# Choice of pressure for a target Drude plasma energy in W (bcc)

Problem: at which pressure does the Drude plasma energy of W (bcc) reach 7.638 eV, within 0.009 eV? Calculations with r2SCAN in the unnamed plane-wave code answer this. Admissible settings: 0, 2, 4 and 6 GPa. No intermediate values can be computed.

The first run, at 0 GPa, gives 7.516 eV. The first run, made at the end of the available range, gave too low a value. This leaves the settings on one side only. Of these, 2 GPa is next, and it yields 7.578 eV. Fitting a straight line to the last two runs gives roughly 3.9 GPa. The closest setting is 4 GPa, where the value is 7.640 eV. This meets the target 7.638 eV within the tolerance. The search ends, having taken three runs.